### Choice of pressure to reach a specified volume per atom for AlRu (CsCl type)

This section determines, by PBE calculations in CP2K, the pressure that brings the volume per atom of AlRu (CsCl type) to 13.334 Å³ with a tolerance of 0.030 Å³. Calculations can be run only at the following settings: 0, 3, 6 and 12 GPa.

Starting at 0 GPa yields 13.534 Å³. The value so far is too high. Since pressure lowers the volume per atom, the next setting lies on the side this indicates, and 3 GPa gives 13.341 Å³. The target is reached to within tolerance, and the search ends.